The 11 crystals of space group Imm2 that contain carbon are searched for a density of states near the Fermi level of 0.08 states/eV per atom, within 0.01 states/eV per atom, by calculating one candidate at a time with LDA in SIESTA. Structures had been relaxed with PBE before these calculations. The table gives the mean atomic mass, already known, for every candidate.

```
candidate  mean atomic mass (u)
Si3Ge2C                   40.25
Hf2TiCN2                  74.15
HfTaWC3                   96.55
SiGe8C                    62.11
TaVWC3                    75.29
Hf2NbCN2                  81.65
TaNbWC3                   82.29
Zr2HfCN2                  66.83
TiTaWC3                   74.78
TiTa3NbC5                 74.37
ZrHf2CN2                  81.37
```

Earlier results for crystals of space group Imm2 that contain carbon show that a higher mean atomic mass mostly goes with a higher density of states near the Fermi level. This guides the choice among the candidates.

1. The search starts with Hf2NbCN2, whose density of states near the Fermi level comes out as 0.32 states/eV per atom.
2. Too high. Next is SiGe8C, whose mean atomic mass is lower at 62.11 u, giving 0.10 states/eV per atom.
3. Since the value is too high, the search moves to a lower mean atomic mass: Si3Ge2C (40.25 u), giving 0.08 states/eV per atom.

With the result inside the tolerance of the target, this crystal is the one sought. The search took three runs.